**Screening crystals of space group P2/m by density**

The task: find one of 16 crystals of space group P2/m whose density is 8.1 g/cm³, within 0.4 g/cm³. We calculate candidates one by one with PBE in GPAW 26.7.0.

We already know the mean atomic mass for each candidate:

```
candidate	mean atomic mass (u)
CrAgWS4	67.42
Al5Co2Ru3	55.60
Cu3Pt	96.43
Si5Ge	35.51
CoNiMo2Si8	44.52
Ti2RuMo	73.19
TaW3	183.12
Cu7AgO4	51.39
VW2MoSi8	61.60
Cu4SiSnO8	37.78
Ti2SiGe	49.11
AlCoCu2	53.25
TiTaNb2C4	57.83
Si5Sn	43.19
MnFe7	55.73
CaCuF3	32.12
```

We draw on earlier results for crystals of space group P2/m. In these, a higher mean atomic mass mostly means a higher density. That steers the choice. First we calculate Si5Sn. We get 3.2 g/cm³. Below the target. Next comes Cu3Pt, with a higher mean atomic mass of 96.43 u. It gives 12.1 g/cm³. Fit a straight line to the last two results. The target sits at a mean atomic mass of about 72.50 u. Ti2RuMo, with 73.19 u, is the best match left and yields 7.9 g/cm³. That matches the target of 8.1 g/cm³, and we stop here after three runs.